Calculations with PBEsol (Quantum ESPRESSO) were run on one candidate after the other to find which of 9 films that contain gallium has an electron affinity of 4.029 eV, with a tolerance of 0.080 eV.

Earlier calculations provide the band gap of each candidate, as given in the table below.

| candidate | crystal structure | film | band gap (eV) |
|---|---|---|---|
| AlGaIn3As5(11-20) | R3m | 4.2 Å | 1.57 |
| Al3GaInP5(11-20) | R3m | 5.9 Å | 0.47 |
| NbGaO4(110) | C2/m | 7.2 Å | 3.56 |
| CaLiGaAs2(11-20) | P3m1 | 4.2 Å | 1.39 |
| GaIn2N3(110) | – | 11 Å, Ga at the surface | 0.40 |
| Al2Ga3As5(100) | I-4m2 | 4.0 Å | 1.61 |
| Al2GaInS6(010) | Cm | 7.4 Å | 0.71 |
| Sc2Al3Ga5N10(11-20) | – | 8 Å, Sc at the surface | 2.10 |
| AlGa2Sb2P(11-20) | P3m1 | 4.2 Å | 1.41 |

Among films that contain gallium, a larger band gap has mostly gone with a smaller electron affinity in earlier results, and the choice of candidates follows this trend.

1. To begin, Sc2Al3Ga5N10(11-20) is taken, giving an electron affinity of 2.372 eV.
2. Below target. Next is GaIn2N3(110), chosen for its smaller band gap (0.40 eV), with the result 5.177 eV.
3. The linear estimate based on the last two results is a band gap of about 1.10 eV. Of the candidates not yet calculated, CaLiGaAs2(11-20) (1.39 eV) lies nearest and yields 3.008 eV.
4. A linear estimate from the last two results places the target near a band gap of 0.92 eV, so Al2GaInS6(010), at 0.71 eV the closest among those left, is calculated next. It yields 4.709 eV.

At the end of the search, no candidate matched. The results so far, combined with the rule that guided the selection, narrow the expected band gap to values between 0.71 eV and 1.39 eV. No candidate left untried falls within these bounds. The closest result, 4.709 eV, was obtained for Al2GaInS6(010) over four runs in total.